The aim of this series of runs is to find the biaxial strain in the (001) plane at which the strain normal to the plane of Mg2CdHgTe4 (Cm) reaches -1.314 %, within 0.200 %. Each run is a PBEsol calculation in VASP 6.6.1. Because runs are possible only at -1.5, -0.75, +0.75 and +1.5 %, any setting outside this list lies beyond what the data set can address.

At -1.5 %, the starting point, the calculation yields 1.831 %.

The value so far was too high, and since a crystal that is stretched in a plane usually gets thinner across it, the search moved to +0.75 %, which gave -0.918 %.

Moving in the same direction as before, since the previous step fell short, the next run at +1.5 % yields -1.842 %.

No available setting gives a result within the tolerance of the target. The two neighbouring settings +0.75 % and +1.5 % bracket -1.314 %, and the closer of them, +0.75 %, gives -0.918 %. A straight line between their results would reach the target at about +1.07 %.

All of the runs discussed so far are collected in the following table, in the order in which they were made.

```
strain (%)	normal strain (%)
-1.5	1.831
0.75	-0.918
1.5	-1.842
```